Finding a crystal with a chosen defect formation energy among aluminium vacancies

We look for a crystal with a defect formation energy of 2.52 eV, give or take 0.20 eV, among 14 aluminium vacancies. The calculations use r2SCAN in VASP and are done for one candidate at a time.

For each candidate, the outward shift of the neighbours is available from earlier calculations, as listed here.

| candidate | crystal structure | defect | mean outward shift of neighbours (Å) |
|---|---|---|---|
| TiTaNbAl9 | Fmm2 | Al vacancy (next to 8 Al, 1 Nb, 2 Ta and 1 Ti), cell of 35 atoms | -0.022 |
| AlInSbP | Pmm2 | Al vacancy, cell of 31 atoms | -0.214 |
| Hf4AlGaN2 | P-6m2 | Al vacancy, cell of 31 atoms | -0.015 |
| Al5GaP6 | Cm | Al vacancy (site 3 of 5), cell of 35 atoms | 0.010 |
| AlPt3 | I4/mcm | Al vacancy, cell of 31 atoms | -0.021 |
| Al2O3 | R-3 | Al vacancy (site 2 of 3), cell of 39 atoms | 0.112 |
| LiAlAg2 | Heusler | Al vacancy, cell of 31 atoms | -0.047 |
| Al3InC3 | P-6m2 | Al vacancy (4-fold site), cell of 27 atoms | 0.839 |
| TiAl3 | Cmmm | Al vacancy (next to 10 Al and 2 Ti), cell of 35 atoms | -0.031 |
| Al6PN5 | Cm | Al vacancy (site 1 of 6), cell of 35 atoms | 0.036 |
| Al3PN2 | P3m1 | Al vacancy (site 3 of 6), cell of 35 atoms | 0.474 |
| Ta3Al5 | Pmmm | Al vacancy (site 1 of 4), cell of 31 atoms | -0.024 |
| AlGa3AsP3 | P3m1 | Al vacancy, cell of 31 atoms | -0.009 |
| Al5Ni2 | P6_3/mmc | Al vacancy (next to 6 Al and 6 Ni), cell of 27 atoms | -0.058 |

We can be guided by a trend seen before in aluminium vacancies: those with a larger outward shift of the neighbours mostly have a higher defect formation energy.

1. Our first choice is the Al vacancy in TiAl3, which gives 0.29 eV.
2. The value falls short, which points to a crystal with a larger outward shift of the neighbours. For the Al vacancy in Al2O3 (outward shift of the neighbours 0.112 Å) the calculation yields 13.69 eV.
3. Drawing a straight line through the last two points, we expect the target near an outward shift of the neighbours of -0.007 Å. The closest remaining candidate is the Al vacancy in AlGa3AsP3, at -0.009 Å, which yields 4.98 eV.
4. Since the value is too high, we look for a smaller outward shift of the neighbours. The Al vacancy in Ta3Al5, at -0.024 Å, gives 2.08 eV.
5. Since the value is too low, we look for a larger outward shift of the neighbours. The Al vacancy in Hf4AlGaN2, at -0.015 Å, gives 3.23 eV.
6. The result is above the target. The next candidate should have a smaller outward shift of the neighbours, so we take the Al vacancy in TiTaNbAl9 (-0.022 Å) and obtain 2.45 eV.

We have found the crystal we were looking for, which ends the search.